The task is to set the biaxial strain in the (001) plane so that the density of SiO2 (C2) is 1.92 g/cm³, give or take 0.01 g/cm³. We use Vashishta calculations in LAMMPS. The runs are limited to -1, 0, +1 and +2 %.

The first run is at 0 %. It gives 1.97 g/cm³.

The value so far is too high. We know that stretching a crystal usually lowers its density. So the next run used +1 %. It gave 1.93 g/cm³. This meets the target. The setting is +1 %, and the value is 1.93 g/cm³. The search took two runs.